Here the task is to pick, out of 12 crystals that contain copper, one whose mean nearest-neighbour distance is 2.868 Å, within 0.030 Å. Each candidate is run separately with r2SCAN in the unnamed code.

The mean atomic mass is already known for every candidate, as listed below.

```
candidate      structure  mean atomic mass (u)
Mn3CuO4             Fmmm                 36.54
CuAuPd2Sn2         P-3m1                118.46
MgCu4P2         P4_2/mnm                 48.63
Ta2Al8NiCu        P4/mmm                 58.33
Ni2CuAg3Sn2           Pm                 92.75
CuAu7              Fm-3m                180.29
NiCu                R-3m                 61.12
Al8Cu2AgAu          C222                 53.98
Ti3Cu2P6TeO24         R3                 26.89
CaCu2S2           I4/mmm                 46.26
NiCu2O4           I4_1/a                 35.68
NaLiCu2S2           Immm                 36.86
```

The choice is guided by a trend seen in earlier results for crystals that contain copper: a higher mean atomic mass mostly goes with a larger mean nearest-neighbour distance.

Starting with CuAuPd2Sn2, the result is 2.712 Å. The value falls short, so the choice falls on CuAu7, which has a higher mean atomic mass of 180.29 u. It gives 2.881 Å. Close enough: this is the crystal that was wanted.